This section follows a search for the strain along [100] under uniaxial stress that brings the density of CoPd3Pt4Si8 (Pm) to 9.806 g/cm³, with a tolerance of 0.006 g/cm³, based on r2SCAN runs in VASP. Runs are available at 0, +1.2, +2.4 and +3.6 % and at no other settings, which means the setting in question can only be one of these.

Starting at 0 %, the calculation gives 9.893 g/cm³. It is known that stretching a crystal usually lowers its density. With the current value too high, this pointed the search toward +1.2 %, and the run there gave 9.850 g/cm³. A straight line through the last two runs reaches the target at about +2.4 %, so the nearest available setting, +2.4 %, is taken next and gives 9.807 g/cm³. With 9.807 g/cm³ at +2.4 %, the target of 9.806 g/cm³ is met, after three runs in total.